Which share of Al replaced by B gives AlN (wurtzite) the band gap I wanted

I searched for the share of Al replaced by B at which the band gap of AlN (wurtzite) comes to 5.776 eV, with a tolerance of 0.020 eV, running r2SCAN in Quantum ESPRESSO. Before these calculations, the geometries had already been relaxed with PBEsol. Runs are only possible at 0, 33.3, 66.7, 83.3 and 100 %, so I'll stick to those.

First I tried 33.3 %. That gives 5.233 eV. This is below the target, but one run isn't enough to know where to go, so the second run was at 0 %, giving 4.669 eV. The straight line through the last two results hits the target around 65 %. The closest setting is 66.7 %, and that gives 5.514 eV. Linearly, the last two runs point to about 87 %. I used 83.3 %, the nearest available setting, which comes out at 5.723 eV. That moves toward the target but falls short, so I pushed on to 100 %. The result is 5.770 eV. This is close enough to 5.776 eV, so no further runs were needed.